Matching a required band gap within crystals of space group P1

Which of 11 crystals of space group P1 has a band gap of 0.638 eV, within 0.100 eV? The band gap is calculated with r2SCAN in the unnamed code, one candidate at a time. Earlier calculations provide the mean nearest-neighbour distance listed below for each candidate.

| candidate | mean nearest-neighbour distance (Å) |
|---|---|
| Li2CuWMoO8 | 1.856 |
| Al3In3Sb2AsP3 | 2.502 |
| YGa9In2N12 | 1.964 |
| Li2SeC2SN2 | 1.495 |
| TiTaNbCN2 | 2.087 |
| CaCuAuSn2 | 2.740 |
| TaNbTeSe7 | 2.618 |
| Li2AlInSeS3 | 2.349 |
| Zn2Cd4Te5S | 2.617 |
| TaNbTe5Se3 | 2.764 |
| Al2GaIn3P6 | 2.409 |

For crystals of space group P1, earlier results link a larger mean nearest-neighbour distance to a smaller band gap in most cases. The choice follows this rule. Al2GaIn3P6 is calculated first and gives 1.869 eV. This is too high, so the next candidate has a larger mean nearest-neighbour distance: TaNbTe5Se3, with 2.764 Å. It gives 0.000 eV. The last two results, joined by a straight line, suggest a mean nearest-neighbour distance of about 2.643 Å. The nearest candidate still available is TaNbTeSe7 at 2.618 Å. It gives 0.000 eV. The value falls short of the target, so the next candidate has a smaller mean nearest-neighbour distance. Al3In3Sb2AsP3, at 2.502 Å, gives 0.190 eV. No candidate was found for the target of 0.638 eV. The expected mean nearest-neighbour distance lies between 2.409 Å and 2.502 Å, as set by the results and the search rule, and no untried candidate has a value there. Al3In3Sb2AsP3 came closest, with 0.190 eV.